This part of the data set records a search for the biaxial strain in the (110) plane that brings the in-plane stress of BaFe2AsP (I4mm) to -5.840 GPa, to within 0.500 GPa, using calculations with PET-MAD-S 1.6 in UPET. Runs can be carried out at -3, -1.5, +1.5 and +3 % and at no other settings.

At -1.5 %, the starting point, the calculation yields -2.764 GPa.

The result up to here was too high. Given that more stretching needs more tensile stress, the appropriate next setting was -3 %, and it gave -5.842 GPa.

As this lies within the tolerance of the target, the search ended at this point.